We want to find, among 11 crystals that contain oxygen, one with a density of 6.2 g/cm³ give or take 0.1 g/cm³. Each candidate is calculated in turn using SIESTA 5.4.2 with WC.

To guide the choice, here is the known mean atomic mass of each candidate.

```
candidate          mean atomic mass (u)
Ta3VO10 (Pm)                       53.8
MgSn3O4 (P2_1/m)                   55.6
Sr2ZrO4 (I4/mmm)                   47.2
NaLiTa2O6 (R3)                     48.8
NaLaSn2O6 (I-42m)                  49.5
BaCaSn2O6 (Fm-3m)                  51.1
Mg2Zn3Cd3O8 (Pm)                   44.4
Ti3Se2O4 (C2)                      40.6
ScAl2InO6 (Cm)                     31.0
YCuO2 (R-3m)                       46.1
VW3O8 (Cmmm)                       60.9
```

The search draws on a trend seen in earlier results for crystals that contain oxygen: a higher mean atomic mass mostly comes with a higher density. We start with Ta3VO10, which gives 6.8 g/cm³. The result is above the target. Next is BaCaSn2O6, whose mean atomic mass is lower at 51.1 u, and it comes out at 6.1 g/cm³. This is the crystal we were looking for, and the search ends here.